Which of 14 crystals that contain oxygen has a density of 7.51 g/cm³, within 0.10 g/cm³? We calculate the density for one candidate at a time, with PBE+rVV10L in VASP 6.6.1.

For each candidate we already know the mean atomic mass:

| candidate | structure | mean atomic mass (u) |
|---|---|---|
| Ca2HfRuO6 | I4/m | 45.6 |
| TiO2 | fluorite | 26.6 |
| SrTiO3 | cubic perovskite | 36.7 |
| Ge2N2O | Cmc2_1 | 37.9 |
| ZnSiO3 | R-3 | 28.3 |
| Al2O3 | R-3c | 20.4 |
| ZrCdBr2O2 | P4mm | 65.9 |
| SrZrBr2O2 | P4mm | 61.8 |
| HgO | P3_121 | 108.3 |
| HfTiO4 | Pc | 48.4 |
| CoSbO3 | P4mm | 45.7 |
| SrTiO3 | R3m | 36.7 |
| CdO | rock salt | 64.2 |
| Ba3ZrHf2O9 | P4/mmm | 66.9 |

For crystals that contain oxygen, earlier results link mean atomic mass and density. Where the mean atomic mass is higher, the density is mostly higher too. This helps us pick candidates.

The search begins with ZnSiO3, which gives 5.08 g/cm³. Too low. We need a higher mean atomic mass, so we take SrZrBr2O2 (61.8 u). It gives 4.91 g/cm³. Against the rule of thumb, SrZrBr2O2 takes us away from the target. The mean atomic mass is not the only factor. The search continues. Since the value is too low, we choose HgO, with a higher mean atomic mass of 108.3 u. The calculation gives 10.52 g/cm³. This lies above the target. So we move to a lower mean atomic mass. Ba3ZrHf2O9 has 66.9 u and gives 7.51 g/cm³. This is the crystal we want. It took four runs to find it.